## Locating the number of layers that yields a desired band gap for HfSe2 (CdI2 type)

Using GPAW with HSE06@PBE, we search for the number of layers that brings the band gap of HfSe2 (CdI2 type) to 1.132 eV within 0.009 eV. These calculations start from structures relaxed with PBE+D3(BJ). Only the settings 1, 2, 3 and 4 layers are admissible for the calculations.

A first calculation at 3 layers returns 1.151 eV.

Too high, but a single point leaves the direction open, so a second run follows at 1 layer. It yields 1.309 eV.

Since the value moved away from the target, the search turns to 4 layers, which returns 1.126 eV.

This value falls inside the tolerance, which concludes the search.

Below, the runs appear in the order in which they were made.

| layers | band gap (eV) |
|---|---|
| 3 | 1.151 |
| 1 | 1.309 |
| 4 | 1.126 |